# The volume per atom of MgCo6Ge6 (P6/mmm) and the biaxial strain in the (0001) plane that delivers it

The question is simple: for which biaxial strain in the (0001) plane does the volume per atom of MgCo6Ge6 (P6/mmm) come to 12.6 Å³, within a margin of 0.1 Å³? Calculations with PBEsol in the unnamed code supply the answer. Any answer has to come from a short list, since runs are available at -3, -1.5, 0, +1.5 and +3 % and nowhere in between.

The opening run is made at -1.5 % and returns 12.4 Å³.

At this point the value is too low. It is well established that stretching a crystal usually gives it more volume, so 0 % is the sensible next step. It gives 12.7 Å³. This falls within the tolerance of the target, and the search ends after two runs.